This search runs through 11 crystals that contain aluminium one at a time, calculating the minimum direct gap with PBEsol in the unnamed code, until one gives 1.611 eV within 0.070 eV. The candidates and their known mean atomic masses:

```
candidate           mean atomic mass (u)
Ba2VAlO6 (Pmm2)                    44.86
AlAuS2 (P6_3/mmc)                  72.02
CaAlNO (Pmc2_1)                    24.27
AlAgHg2S4 (I-42m)                  83.03
Sc2AlIn2N5 (R-3m)                  41.66
Al4GaSb5 (Imm2)                    78.65
AlBAs2 (Cm)                        46.91
LaScAl2O6 (P-3m1)                  33.38
Cs2AlCuCl6 (Fm-3m)                 56.90
AlGaS3 (R-3)                       38.58
YAl2InN4 (I-4m2)                   39.21
```

The search is guided by earlier results for crystals that contain aluminium, in which a higher mean atomic mass mostly came with a smaller minimum direct gap.

First, LaScAl2O6 is calculated. Result: 3.883 eV. Too high. A crystal with a higher mean atomic mass is chosen, Al4GaSb5 (78.65 u), and gives 1.054 eV. A straight line through the last two results puts the target at a mean atomic mass of about 69.74 u. Of the remaining candidates, AlAuS2 comes nearest (72.02 u) and gives 1.654 eV. This crystal is the one sought, and the search stops after three runs.